The question was at which pressure the density of ZnO (wurtzite) would reach 6.4 g/cm³, within 0.1 g/cm³. Calculations with PBEsol in Quantum ESPRESSO were used to answer it. Calculations could be performed at 0, 5, 10 and 20 GPa, and at these settings alone.

The first run, at 5 GPa, gave 5.9 g/cm³. The current result was too low. As pressure raises the density, the setting was moved to 20 GPa, where the value came out at 6.4 g/cm³. With this value inside the tolerance, the search was complete after two runs.